This experiment determines, with PBEsol in Quantum ESPRESSO, the biaxial strain in the (111) plane at which La2O3 (Ia-3) has a density within 0.01 g/cm³ of 5.87 g/cm³. Only the settings 0, +0.8, +1.6 and +2.4 % are available for the calculations.

Run 1, at 0 %, gives 6.01 g/cm³. At this stage the result is too high, and stretching a crystal usually lowers its density. Setting +0.8 % is therefore run next. It gives 5.96 g/cm³.

Estimate (straight line through the last two runs): about +2.24 %. Next run at +2.4 %, nearest available. Result: 5.87 g/cm³. With this result inside the tolerance, the search is concluded.